The question is which share of Se replaced by Te brings the volume per atom of PdSe2 (Pa-3) to 24.956 Å³, with a tolerance of 0.200 Å³. It is answered with MACE-MPA-0 calculations in MACE 0.3.16. No runs can be made at settings other than 0, 25, 50, 87.5 and 100 %.

At 50 %, the first calculation gives 22.563 Å³. A second run at 0 % is needed to establish the direction, since the first value is too low. It gives 20.415 Å³. The last step went the wrong way, so the next run is at 100 %, on the other side. It gives 25.062 Å³. With this result the target of 24.956 Å³ is met within the tolerance, after three runs in total. An interpolation between the runs puts the exact value of 24.956 Å³ at about 97.9 %.